Target: a band gap of 3.2 eV, with a tolerance of 0.1 eV. Candidates: 12 films that contain strontium. Each is calculated in turn with r2SCAN in the unnamed plane-wave code.

The table below lists the mean nearest-neighbour distance for each candidate, taken from earlier calculations.

```
candidate	crystal structure	film	mean nearest-neighbour distance (Å)
Sr2CuO3(001)	Immm	19.0 Å	2.134
SrBiIO2(100)	Cmcm	8.8 Å	2.454
SrNiO3(10-10)	P6_3mc	18.5 Å	2.010
Sr2GaSbO6(100)	I4/m	8.3 Å	2.016
Sr3Al2O6(101)	I4/mmm	3.7 Å	1.990
Sr2SnBiP2(110)	P4mm	6.3 Å	2.676
SrMg2As2(11-20)	P-3m1	17.6 Å	2.746
Ba2Sr7(0001)	P-3m1	12.3 Å	4.073
SrHfO3(001)	Pnma	8.6 Å	2.107
SrPdP(11-20)	P6_3/mmc	4.1 Å	2.541
Sr2Au2AsP(11-20)	P-6m2	8.8 Å	2.665
SrAlGe(11-20)	P-6m2	6.4 Å	2.737
```

For films that contain strontium, earlier results show that the band gap is mostly smaller where the mean nearest-neighbour distance is larger. We let this guide the search. First up is SrPdP(11-20), which gives 0.0 eV. That's too low, so next is a crystal with a smaller mean nearest-neighbour distance: Sr3Al2O6(101), at 1.990 Å. It gives 3.2 eV. That matches the target within the tolerance. This crystal is the one we were looking for.